## Finding the share of As replaced by P that gives InAs (zinc blende) a target mean nearest-neighbour distance

We determine the share of As replaced by P at which the mean nearest-neighbour distance of InAs (zinc blende) reaches 2.59 Å within 0.01 Å, using PBEsol calculations in Quantum ESPRESSO 7.5. Runs are available at 0, 25, 50, 75 and 100 % and at no intermediate values.

We start at 50 % and obtain 2.57 Å.
This is too low, and one run does not indicate the direction, so a second run at 0 % follows. It gives 2.64 Å.
Following a straight line through the latest pair of runs points to roughly 36 %. The calculation at 25 % returns 2.59 Å.
This lies within the tolerance of the target, so the search ends after three runs.